The question is which of 9 crystals of space group R-3c reaches a maximum atomic spin moment of 6.723 μB, within 0.200 μB. Candidates are calculated one after another using r2SCAN in the unnamed plane-wave code.

Each candidate and its volume per atom, computed earlier:

```
candidate,volume per atom (Å³)
CrBO3,8.65
CoCO3,9.25
Gd2O3,15.30
FeBO3,9.04
ScMnO3,10.46
GdAl7Au3,17.94
MnCO3,10.20
NiCO3,8.92
ScTiO3,10.78
```

The choice follows earlier results for crystals of space group R-3c: those with a larger volume per atom mostly have a larger maximum atomic spin moment as well.

Starting with GdAl7Au3: 7.115 μB.

That is too high, so the next candidate should have a smaller volume per atom: Gd2O3, with 15.30 Å³, which gives 6.850 μB.

That matches the target of 6.723 μB within the tolerance. Search done after two runs.